At what strain along [001] under uniaxial stress does the phonon-limited electron mobility at 300 K across the stress of CaS (rock salt) come to 71.8 cm²/(V s), within 0.7 cm²/(V s)? Calculations with PBEsol in Quantum ESPRESSO answer this. Mobilities combine HSE06 bands (VASP) with GGA electron–phonon couplings (Quantum ESPRESSO). The available settings are limited to -1.2, 0, +1.2 and +2.4 %.

At 0 %, the first calculation yields 80.8 cm²/(V s). That is too high, and a single run doesn't tell us which way to go, so a second run is made at -1.2 %. It gives 85.5 cm²/(V s). A linear estimate from the last two runs points to about +2.3 %. The nearest setting we can use is +2.4 %, and it gives 72.1 cm²/(V s). This is close enough to the target, and no further runs are needed.